### Which of the films that contain gallium meets a set surface energy

The target was a surface energy of 0.535 J/m², within 0.060 J/m², among 11 films that contain gallium. Calculations used PBEsol in VASP, one candidate at a time.

Earlier calculations had already given the mean nearest-neighbour distance for every candidate. These values are shown in the table.

| candidate | crystal structure | film | mean nearest-neighbour distance (Å) |
|---|---|---|---|
| Ga5As3P2(11-20) | R3m | 7.9 Å | 2.383 |
| Al3Ga2AsP4(010) | Cm | 7.8 Å | 2.345 |
| Al2GaIn3As3P3(010) | Cm | 12.3 Å | 2.417 |
| GaInSb2(11-20) | P3m1 | 8.9 Å | 2.682 |
| Ga2In3As2P3(11-20) | R3m | 4.1 Å | 2.408 |
| Ga2AsN(11-20) | P3m1 | 7.1 Å | 2.031 |
| GaAlN2(11-20) | R-3m | 5.8 Å | 1.931 |
| GaInN2(11-20) | P3m1 | 10.1 Å | 1.959 |
| Ga2O3(0001) | R-3c | 6.7 Å | 1.866 |
| GaInAsN(11-20) | P3m1 | 3.8 Å | 2.030 |
| AlGa5N6(10-10) | P31m | 14.3 Å | 1.897 |

Earlier results for films that contain gallium showed that those with a larger mean nearest-neighbour distance mostly had a lower surface energy. This trend guided the choice of candidates. For Ga2O3(0001), the first candidate, the result was 1.023 J/m². Since the value exceeded the target, Ga2AsN(11-20) was chosen for its larger mean nearest-neighbour distance of 2.031 Å. Its result was 0.132 J/m². Linear estimate of the mean nearest-neighbour distance at the target: about 1.956 Å. Nearest remaining candidate: GaInN2(11-20) (1.959 Å). Result: 1.356 J/m². The last two results, joined by a straight line, pointed to a mean nearest-neighbour distance of about 2.007 Å. Among the remaining crystals, GaInAsN(11-20) was closest at 2.030 Å, giving 0.503 J/m². This crystal met the target, so the search stopped here.